Aim: find the strain along [001] under uniaxial stress at which GeSe (Pnma) has an effective hole mass of 0.28 mₑ (tolerance 0.01 mₑ). Method: MS2, run in GPAW. All crystal structures had first been relaxed with rev-vdW-DF2. We are restricted to -4.5, -3, -1.5 and 0 %. Any other setting cannot be run.

Starting at -1.5 % gives 0.32 mₑ. Since the value is too high and one run cannot show the trend, a run at -4.5 % follows. It gives 0.24 mₑ. Drawing a straight line through the last two points puts the target near -3.0 %. The closest setting on offer is -3 %. Result: 0.28 mₑ. This meets the target. Setting -3 %, result 0.28 mₑ, after three runs.